# Which share of K replaced by Rb brings the formation energy of K3Ta3B2O12 (P-62m) to a set value?

For K3Ta3B2O12 (P-62m), find the share of K replaced by Rb that gives a formation energy of -2.7057 eV/atom, to within 0.0006 eV/atom. You compute each setting with PBEsol in VASP. Only the settings 0, 33.3, 66.7 and 100 % are available for runs.

A first calculation at 66.7 % gives -2.7094 eV/atom. This lies too low. To learn which way the value moves, a second run at 0 % follows, giving -2.7178 eV/atom.

Drawing a straight line through the last two results puts the target near 96 %. The run at 100 %, the nearest setting, gives -2.7056 eV/atom. The value is within the tolerance, and the search ends after three runs.